The aim is to identify, among 9 single layers, a crystal with a maximum atomic spin moment of 0.620 μB within 0.060 μB, calculating the maximum atomic spin moment of one candidate after another with LDA in VASP 6.6.1.

Earlier calculations have already provided the mean nearest-neighbour distance of every candidate, summarised in the table that follows.

| candidate | mean nearest-neighbour distance (Å) |
|---|---|
| HfVSeS3 | 2.394 |
| Ce2TeI2 | 3.095 |
| CrWMo2As4I4 | 2.571 |
| VPtSn2S8 | 2.371 |
| VSe2 | 2.441 |
| MnPSe3 | 2.307 |
| CrSBr | 2.375 |
| MnC2S2N2 | 1.408 |
| NiCl2 | 2.324 |

Within single layers, previous results suggest that a larger mean nearest-neighbour distance usually comes with a smaller maximum atomic spin moment, so the mean nearest-neighbour distance serves as a guide.

The first candidate is NiCl2, with a calculated maximum atomic spin moment of 1.355 μB. That is too high, so a crystal with a larger mean nearest-neighbour distance is chosen next: CrWMo2As4I4, whose mean nearest-neighbour distance is 2.571 Å. It gives 0.580 μB. This meets the target of 0.620 μB within the tolerance, so this crystal is the match, after two runs.